The target is an ionisation energy of 5.317 eV, within 0.030 eV. There are 9 films with (100) faces to choose from. Each is calculated in turn with r2SCAN+D3(BJ) in GPAW 26.7.0. Before these calculations, the structures had been relaxed with PBEsol. The table below shows the band gap for each candidate. The values come from earlier calculations.

| candidate | crystal structure | film | band gap (eV) |
|---|---|---|---|
| Ga2InAs2P(100) | I-4m2 | 8.1 Å | 1.147 |
| SiGeO4(100) | P2_1 | 4.4 Å | 4.991 |
| Ga3As2P(100) | I-4m2 | 7.9 Å | 1.300 |
| GaIn2P3(100) | I-4m2 | 8.1 Å | 1.433 |
| Ga5As3P2(100) | Imm2 | 7.9 Å | 1.361 |
| Al2GaAs3(100) | I-4m2 | 4.0 Å | 2.095 |
| ZnCd2SeS2(100) | I-4m2 | 8.1 Å | 1.971 |
| Al2Ga2In2As3P3(100) | – | 8 Å, P at the surface | 1.364 |
| AlGaInAs3(100) | – | 8 Å, As at the surface | 1.257 |

We choose candidates using a trend in earlier results for films with (100) faces. In these, the ionisation energy is mostly higher when the band gap is larger. First, GaIn2P3(100) is calculated. The result is 5.425 eV. The result is above the target. The next choice is Ga3As2P(100), with a smaller band gap of 1.300 eV. It gives 5.322 eV. The value fits the target within the tolerance. The search ends after two runs.